# Crystals of two elements: crystal with a given longitudinal speed of sound

Question: which of the 14 crystals of two elements has a longitudinal speed of sound of 4.768 km/s, within 0.100 km/s? The longitudinal speed of sound is calculated with PET-OMat-S in UPET, one candidate at a time.

For each candidate, the mean nearest-neighbour distance is already available from earlier calculations:

| candidate | mean nearest-neighbour distance (Å) |
|---|---|
| Cu2C (antifluorite) | 2.15 |
| InAs (rock salt) | 2.87 |
| GeTe (rock salt) | 3.00 |
| VH2 (fluorite) | 1.82 |
| VPt4 (I4/m) | 2.73 |
| ZnPt (P4/mmm) | 2.69 |
| La4Se3 (R-3m) | 3.03 |
| Si7Ge3 (R3m) | 2.39 |
| CrW7 (C2/m) | 2.72 |
| Si3Ge5 (P-43m) | 2.44 |
| SiGe (Pm) | 2.40 |
| SiO2 (P3_221) | 1.63 |
| Ti2Ta (cubic Laves) | 2.79 |
| Fe3Ru (Cu3Au type) | 2.52 |

In earlier results for crystals of two elements, the longitudinal speed of sound is mostly lower where the mean nearest-neighbour distance is larger. This is used to select among the candidates.

1. For VH2, the first candidate, the longitudinal speed of sound is 7.611 km/s.
2. Above the target, so the choice moves to a larger mean nearest-neighbour distance. CrW7 (2.72 Å) gives 5.104 km/s.
3. A straight line through the last two results puts the target at a mean nearest-neighbour distance of about 2.84 Å. Nearest among those left: InAs (2.87 Å), which gives 3.645 km/s.
4. Linear estimate from the last two results: mean nearest-neighbour distance about 2.75 Å. Closest remaining candidate: VPt4, at 2.73 Å. Result: 4.335 km/s.

The search stops here with no crystal found for the target of 4.768 km/s. By the rule of the search and the results so far, the mean nearest-neighbour distance must lie between 2.72 Å and 2.73 Å, but every untried candidate lies outside this range. The closest result was that of CrW7, 5.104 km/s. Total: four runs.